At which pressure does the volume per atom of MoSnO5 (Amm2) reach 13.3 Å³, within 0.1 Å³? We answer this with MACE-MPA-0 calculations in MACE. Runs can be performed at 0, 5, 10 and 15 GPa, but not at any intermediate setting.

Starting at 0 GPa, we obtain 14.4 Å³.

So far the value is too high. We know that pressure lowers the volume per atom, so the search continues with 10 GPa and obtains 13.7 Å³.

A linear estimate from the last two results points to about 15.7 GPa, so we run at 15 GPa and obtain 13.4 Å³.

This lies within the tolerance, which completes the search.